The task: find the biaxial strain in the (001) plane at which Zn13Fe (C2/m) has a density of 7.75 g/cm³, within 0.01 g/cm³. We use PBEsol in GPAW for each run. Pick from -0.8, 0, +0.8 and +1.6 %. Those are the only settings we can run.

First run: at 0 %, we get 7.83 g/cm³.

With the value too high, we look to what we know: stretching a crystal usually lowers its density. This points to +0.8 %, which gives 7.75 g/cm³.

That falls within the tolerance. We are done after two runs.